The question is which of 14 films that contain aluminium has an electron affinity of 3.178 eV, within 0.080 eV. The electron affinity is calculated for one candidate at a time with r2SCAN in VASP. For reference, mean nearest-neighbour distance is listed below for all candidates, taken from calculations made earlier.

<table>
<tr><th>candidate</th><th>crystal structure</th><th>film</th><th>mean nearest-neighbour distance (Å)</th></tr>
<tr><td>Al2InN3(110)</td><td>Cmc2_1</td><td>14.7 Å</td><td>1.908</td></tr>
<tr><td>AlGa2Sb3(11-20)</td><td>P3m1</td><td>8.8 Å</td><td>2.649</td></tr>
<tr><td>GaAlAs2(010)</td><td>Cm</td><td>6.0 Å</td><td>2.429</td></tr>
<tr><td>Al2GaInN4(010)</td><td>Cm</td><td>6.5 Å</td><td>1.872</td></tr>
<tr><td>AlBN2(11-20)</td><td>R3m</td><td>5.7 Å</td><td>1.547</td></tr>
<tr><td>AlIn2AsP2(010)</td><td>Cm</td><td>10.3 Å</td><td>2.431</td></tr>
<tr><td>LuScAlN3(010)</td><td>Imm2</td><td>4.5 Å</td><td>2.104</td></tr>
<tr><td>ScAl2InN4(11-20)</td><td>P3m1</td><td>5.0 Å</td><td>1.893</td></tr>
<tr><td>AlB2N3(010)</td><td>Cc</td><td>12.1 Å</td><td>1.507</td></tr>
<tr><td>Al4AsP3(010)</td><td>Cm</td><td>5.9 Å</td><td>2.346</td></tr>
<tr><td>TaAlO4(100)</td><td>C2/m</td><td>5.8 Å</td><td>1.836</td></tr>
<tr><td>Al3Ga2As5(11-20)</td><td>R3m</td><td>4.0 Å</td><td>2.386</td></tr>
<tr><td>Al2GaAsP2(11-20)</td><td>P3m1</td><td>7.8 Å</td><td>2.347</td></tr>
<tr><td>AlN(10-10)</td><td>P6_3/mmc</td><td>17.2 Å</td><td>1.889</td></tr>
</table>

The candidates were chosen with the help of a trend seen in earlier results for films that contain aluminium: where the mean nearest-neighbour distance is larger, the electron affinity is mostly larger as well.

First, Al2GaInN4(010) is tried, giving 3.749 eV.

The result is above the target. AlBN2(11-20), whose mean nearest-neighbour distance is smaller (1.547 Å), is calculated next, and 2.330 eV is obtained.

The linear estimate from the last two results is a mean nearest-neighbour distance of about 1.741 Å. The remaining candidate nearest to that is TaAlO4(100), at 1.836 Å, and it gave 3.133 eV.

With this, the sought crystal is found, and no further candidates were calculated.